The task is to find, among 15 films that contain iron, one with a net spin moment per atom of 0.37 μB, give or take 0.08 μB. Candidates are calculated one by one with PBE in GPAW.

Previous calculations supply the density of states near the Fermi level of all the candidates, gathered in the table below.

| candidate | crystal structure | film | DOS within 0.2 eV of the Fermi level (states/eV per atom) |
|---|---|---|---|
| FeNiB2(010) | Amm2 | 4.4 Å | 0.76 |
| Fe2NiCu(110) | P4/mmm | 5.4 Å | 0.89 |
| FeCo2(0001) | P-3m1 | 12.3 Å | 1.27 |
| MnFe6(100) | C2/m | 13.3 Å | 1.05 |
| Fe2CuAuP2(001) | – | 8 Å, P at the surface | 1.08 |
| Fe3Co2Ni(010) | Cmmm | 17.5 Å | 0.96 |
| FeNi(010) | P4/mmm | 7.2 Å | 1.24 |
| FeSi2(111) | fluorite | 15.6 Å | 0.88 |
| FeCo2Pt3(010) | C2/m | 5.7 Å | 1.19 |
| MnFeB8(110) | P2/m | 7.5 Å | 0.32 |
| TiFeSb4(100) | I422 | 13.3 Å | 0.60 |
| FeCo3(110) | P4/mmm | 7.1 Å | 1.24 |
| GaFe3(111) | Cu3Au type | 4.2 Å | 1.15 |
| Al2FeNi3(110) | – | 12 Å, Fe at the surface | 0.66 |
| LiFe2AgAs2(100) | – | 8 Å, Ag at the surface | 0.73 |

The choice is guided by what earlier results show for films that contain iron: those with a higher density of states near the Fermi level mostly also have a larger net spin moment per atom. The search opens with Fe3Co2Ni(010), and the result is 2.08 μB. Since the value is above the target, a crystal with a lower density of states near the Fermi level comes next. MnFeB8(110), whose density of states near the Fermi level is 0.32 states/eV per atom, yields 0.04 μB. That is too low, so the next candidate should have a higher density of states near the Fermi level: TiFeSb4(100), with 0.60 states/eV per atom. It gives 0.36 μB. That settles it: this is the crystal that meets the target of 0.37 μB.